**Which of the crystals that contain nickel has the wanted mean nearest-neighbour distance**

Among 12 crystals that contain nickel, which has a mean nearest-neighbour distance of 2.4799 Å? We accept a deviation of 0.0100 Å. The mean nearest-neighbour distance comes from PBE calculations in VASP, one candidate at a time.

The table gives the known mean atomic mass of each candidate.

| candidate | structure | mean atomic mass (u) |
|---|---|---|
| NiPdSiGe | P2_1/m | 66.46 |
| In2Ni3Au2 | Cm | 114.24 |
| Al2CoNi | R3m | 42.90 |
| CoNiAs2 | P-3m1 | 66.87 |
| CoNiRuGe6 | Imm2 | 72.72 |
| CoNiSi4 | P4/mmm | 38.33 |
| CoNi2Pd | F-43m | 70.68 |
| Fe2Ni8PdPt | Pm | 73.56 |
| ZrHfNi6B | P4mm | 70.30 |
| Mn2NiPt | I4/mmm | 90.91 |
| AlNi2W | Heusler | 82.05 |
| LiNiPO4 | R-3 | 22.94 |

Earlier results for crystals that contain nickel link the two properties: a higher mean atomic mass usually means a larger mean nearest-neighbour distance. We use this to choose.

The first candidate is Mn2NiPt. Its mean nearest-neighbour distance comes out as 2.6381 Å.

The value is too high. Next comes CoNiRuGe6, whose mean atomic mass is lower, at 72.72 u. It gives 2.4757 Å.

This is the crystal we looked for.